Workflow record: density of PtIrGe2 (Pmn2_1) controlled by pressure

Runs with PBEsol in VASP were made to find the pressure at which PtIrGe2 (Pmn2_1) had a density of 14.28 g/cm³, within 0.04 g/cm³. The set of settings at which runs could be made was restricted to 0, 3, 6, 9 and 12 GPa.

The first run, at 0 GPa, gave 14.07 g/cm³. At this point the result was too low. It is known that pressure raises the density. The search therefore moved to 3 GPa, which gave 14.29 g/cm³.

With the result within the tolerance around the target of 14.28 g/cm³, the search was complete after two runs. Interpolating between the runs, exactly 14.28 g/cm³ would have been reached at about 2.86 GPa.